# Finding the share of S replaced by Se that gives SnS2 (Fd-3m) the density I want

The aim is to locate the share of S replaced by Se for which the density of SnS2 (Fd-3m) comes to 5.123 g/cm³ within 0.060 g/cm³, using PBE in the unnamed plane-wave code. We can run the calculation at 0, 25, 62.5, 75 and 100 % and at no other setting.

The first run, at 0 %, gives 4.136 g/cm³. The first run used the setting at the very end of the range, and its result was too low, so the search continued with the settings on the only side left, beginning with 62.5 %. It gave 4.993 g/cm³.

From a straight line through the last two runs, the target should be met at around 72 %. The closest setting is 75 %, and it gives 5.144 g/cm³. The result is within the tolerance, which ends the search after three runs.